### Crystals of space group Aem2 that contain tellurium: selection by formation energy

Target: a formation energy of −0.12 eV/atom, within 0.01 eV/atom. Candidates: 10 crystals of space group Aem2 that contain tellurium. Each is calculated in turn with PBEsol, using GPAW 26.7.0. Already known for every candidate is its mean atomic mass:

| candidate | mean atomic mass (u) |
|---|---|
| ZnAg2SnTe4 | 114 |
| MgAg2SnTe4 | 109 |
| ZnCu2PbTe4 | 114 |
| GaAuTeS | 107 |
| GaAgTeS | 84 |
| Zn2AlCuTe4 | 91 |
| CdCu2SnTeSe3 | 90 |
| ZnCu2SiTe4 | 91 |
| GaAgTe2 | 108 |
| GaCuTeS | 73 |

In earlier results for crystals of space group Aem2 that contain tellurium, mean atomic masses and formation energies mostly rise together. A higher mean atomic mass thus suggests a higher formation energy. The search starts with Zn2AlCuTe4, which gives −0.34 eV/atom. The result is below the target. A higher mean atomic mass is needed, so ZnAg2SnTe4 (114 u) comes next and gives −0.12 eV/atom. This crystal meets the target −0.12 eV/atom, and the search ends.